We're looking through 8 crystals that contain aluminium for a maximum atomic spin moment of 2.067 μB, with a tolerance of 0.060 μB. The maximum atomic spin moment of each candidate is calculated with LAK in VASP as we go. We can write down the density of states near the Fermi level for each candidate, since earlier calculations already give it:

| candidate | structure | DOS within 0.2 eV of the Fermi level (states/eV per atom) |
|---|---|---|
| NbMn2Al | Heusler | 0.6 |
| NbAlCo2 | Heusler | 0.2 |
| La2AlRuO6 | Fm-3m | 0.3 |
| AlCoNi | half-Heusler | 1.1 |
| AlCu2Mo | F-43m | 0.3 |
| AlCo | P6/mmm | 0.5 |
| AlNi3 | Cu3Au type | 0.4 |
| AlCoPt | half-Heusler | 1.2 |

Earlier results for crystals that contain aluminium show that those with a higher density of states near the Fermi level mostly have a larger maximum atomic spin moment, so we use that to choose.

1. Starting with AlNi3, we get a maximum atomic spin moment of 0.422 μB.
2. Below the target. Next is AlCoNi, whose density of states near the Fermi level is higher at 1.1 states/eV per atom, giving 2.035 μB.

Here we have it: this crystal is the one we wanted.